We're searching for the biaxial strain in the (001) plane that gives AgGaS2 (I-42d) a volume per atom of 21.36 Å³, plus or minus 0.01 Å³, by running PBE+D3 in VASP 6.6.1 at several settings. We can only run the calculation at a fixed set of settings, namely 0, +1, +2 and +3 %.

Starting at 0 %, the result is 21.26 Å³. The current value is too low. It is known that stretching a crystal usually gives it more volume. Following that, the next setting is +2 %, with a result of 21.44 Å³. A straight line through the last two results hits the target at roughly +1.1 %. The nearest setting to that is +1 %, which gives 21.36 Å³. So the result falls within the tolerance, and the search is finished after three runs.

For reference, here is every run in the order it was made.

| strain (%) | volume per atom (Å³) |
|---|---|
| 0 | 21.26 |
| 2 | 21.44 |
| 1 | 21.36 |